### Tuning the band gap of KSrCO3F (P-6m2) by biaxial strain in the (11-20) plane

We run VASP 6.6.1 with LAK at several values of the biaxial strain in the (11-20) plane until the band gap of KSrCO3F (P-6m2) lies within 0.008 eV of 4.062 eV. The crystal structures stem from an earlier relaxation with PBE. Runs are possible only at 0, +1, +2 and +3 %, and the search therefore stays within this set.

At 0 %, the first calculation yields 4.221 eV. With the first setting at the edge of the range and its value too high, the search has only one direction to go. It proceeds to +2 %, which gives 4.120 eV. A linear estimate from the last two runs places the target near +3.1 %. We run at +3 %, the closest setting available, and obtain 4.063 eV. This lies within the tolerance, and the search ends after three runs.